# Which pressure yields the wanted volume per atom in CoNi (P4/mmm)

The goal is the pressure at which CoNi (P4/mmm) has a volume per atom of 9.90 Å³, to within 0.04 Å³. Each run uses PBEsol in Quantum ESPRESSO 7.5. The available settings are 0, 5, 10 and 15 GPa. No others can be computed.

We start at 10 GPa and get 10.00 Å³. The value so far is too high. Since pressure lowers the volume per atom, the next setting is 15 GPa. It gives 9.82 Å³. No setting meets the target of 9.90 Å³. The neighbouring settings 10 GPa and 15 GPa bracket it, but neither result is within the tolerance. The closer one is 15 GPa, with 9.82 Å³. A straight line between the two results reaches 9.90 Å³ at about 12.8 GPa.